For GaInSb2 (P3m1), the share of In replaced by Al was sought at which the lattice parameter c equalled 7.2020 Å to within 0.0100 Å. All runs used PBEsol in VASP 6.6.1. The available runs covered 0, 33.3, 66.7 and 100 %, and nothing in between or beyond.

Run one was done at 0 % and gave 7.3652 Å. Since the first run was already at the limit of the range and gave too high a value, the remaining settings all lay in one direction. 66.7 % was selected next. Result: 7.2085 Å. This was within the tolerance, and the search ended after two runs.